The goal is to find the pressure that brings the band gap of Al2O3 (C2/m) to 6.84 eV, with a tolerance of 0.02 eV. Each run is an mBJ calculation in VASP 6.6.1. All calculations start from structures relaxed beforehand with PBEsol. The settings you can choose from are 0, 2.5, 5, 7.5 and 10 GPa, and nothing in between can be run.

We start at 2.5 GPa and get 6.52 eV. We are below the target. To find out which direction helps, we run at 0 GPa as well, which gives 6.41 eV.

Fitting a straight line through the last two runs gives about 9.8 GPa for the target. The next run is therefore at 10 GPa, the nearest available setting, and gives 6.84 eV. This lies within the tolerance of the target, so no further runs are needed.